Nb2CN (Imm2): which biaxial strain in the (010) plane gives a volume per atom of 11.85 Å³, to within 0.04 Å³? Calculations with PET-MAD-S 1.6 in UPET should answer this. Possible settings for the runs: -1.5, 0, +1.5 and +3 % only.

Run 1, at 0 %, gives 11.25 Å³.

As the value is too low and stretching a crystal usually gives it more volume, the search moves to +3 %. This gives 11.82 Å³. That meets the target of 11.85 Å³ within tolerance. No further runs needed.